# Exercise: matching a density within a set of crystals that contain bromine

Suppose a density of 3.609 g/cm³ is required, within 0.200 g/cm³. Which of 10 crystals that contain bromine provides it? We calculate candidates one at a time, using VASP 6.6.1 with PBE. We start from the mean atomic mass, which is known for all candidates:

| candidate | structure | mean atomic mass (u) |
|---|---|---|
| Be4Br3F2 | P6/mmm | 35 |
| NaErBr4 | P4/mmm | 85 |
| Ag2BrCl | R-3m | 83 |
| Si3Br | Fd-3m | 41 |
| PtBr2 | fluorite | 118 |
| CaBr | WC type | 60 |
| NaMgBr3 | cubic perovskite | 57 |
| HfBr | zinc blende | 129 |
| Si3Br | R-3m | 41 |
| GeBr | NiAs type | 76 |

Among crystals that contain bromine, earlier results show that the density is mostly higher where the mean atomic mass is higher. This rule guides the search.

To start, we take GeBr, which gives 4.507 g/cm³. Too high, then. Next is NaMgBr3, whose mean atomic mass of 57 u is lower, and it yields 3.176 g/cm³. The last two results, joined by a straight line, point to a mean atomic mass of about 63 u. Nearest among those left is CaBr (60 u), which yields 3.404 g/cm³. Taken together, the results so far and the rule that guided the search place the wanted crystal at a mean atomic mass between 60 u and 76 u. None of the untried candidates falls in that interval, so the search ends here without a match. The closest result was that of CaBr, at 3.404 g/cm³.